The aim is to find the pressure that gives InTlSe2 (I4/mcm) a maximum zone-centre phonon frequency without LO shift of 234.12 cm⁻¹, within 0.70 cm⁻¹. This is worked out with a series of calculations using PET-OMAD-S in UPET. The choice is limited to the settings that can actually be calculated, namely 1.5, 3, 4.5 and 6 GPa.

To begin with, a run at 3 GPa gives 238.67 cm⁻¹. That lies above the target. To see which way to go, a second run is made at 1.5 GPa, and it gives 233.75 cm⁻¹.

With this result inside the tolerance, the search is complete after two runs. An interpolation between the runs suggests that exactly 234.12 cm⁻¹ would come at about 1.61 GPa.